To find where the minimum direct gap of CdTe (wurtzite) comes to 0.707 eV, within 0.005 eV, we vary the biaxial strain in the (11-20) plane and calculate each setting with PBEsol in VASP 6.6.1. We can compute the crystal only at -2, -1, 0, +1 and +2 %.

The search opens at 0 % with a result of 0.684 eV.
Too low. To find the direction, we add a run at −2 % and obtain 0.708 eV.
That is within the tolerance, so the search stops here.